Out of 13 crystals that contain tin, the aim was to find one with a mean nearest-neighbour distance of 2.3425 Å, allowing 0.0300 Å. Candidates were calculated one after another with PBE+D3(BJ) in GPAW 26.7.0.

Before any runs were made, the mean atomic mass of every candidate was available, and the table listed it.

```
candidate             mean atomic mass (u)
Ge2Sn2TeSe3S4 (P3m1)                  73.0
NbSnSeS3 (Pm)                         64.5
SnF4 (I4/mmm)                         38.9
GeSn3S8 (I-42m)                       57.1
ReSnS4 (P-6m2)                        72.2
NbWSn2S8 (Pmm2)                       64.2
PtSn2Te3SeS2 (P3m1)                  106.5
VSnSe3S (P3m1)                        73.1
VSnSe4 (P2/m)                         80.9
ZnSnO2 (Pmm2)                         54.0
Sn4Te3Se3S2 (P3m1)                    96.6
ZrHfSn3Se5S5 (P3m1)                   78.7
PtSnS4 (P2/m)                         73.7
```

For crystals that contain tin, earlier results indicated that a higher mean atomic mass mostly went with a larger mean nearest-neighbour distance. We used this to choose among the candidates.

1. The search started with NbWSn2S8. Its mean nearest-neighbour distance was 2.4716 Å.
2. Being too high, the result led to the choice of ZnSnO2, a crystal with a lower mean atomic mass of 54.0 u, which yielded 2.0671 Å.
3. The value lay below the target, so the search moved to a higher mean atomic mass. For GeSn3S8, with 57.1 u, the calculation gave 2.3531 Å.

The search was finished after three runs: the value for GeSn3S8 came to 2.3531 Å.